Problem: find the strain along [0001] under uniaxial stress for which the calculated transverse strain of LiHf2InO6 (R3) lies within 0.03 % of −0.28 %. Method: WC, in SIESTA. Only the following settings are available for runs: -2, -1, +1 and +2 %.

The run at −2 % comes first and gives 0.38 %. Because a crystal that is stretched in one direction usually shrinks across it, a result that is too high points toward −1 %. Running at −1 %, we obtain 0.19 %. The change was in the right direction but too small. Going further, to +1 %, we find −0.19 %. Not far enough yet. The next setting along the same direction is +2 %, and it gives −0.36 %. We are left with two neighbouring settings, +1 % and +2 %, whose results bracket the target of −0.28 % without either falling within the tolerance. The closer result belongs to +2 %: −0.36 %. A straight line through both results meets the target at about +1.5 %.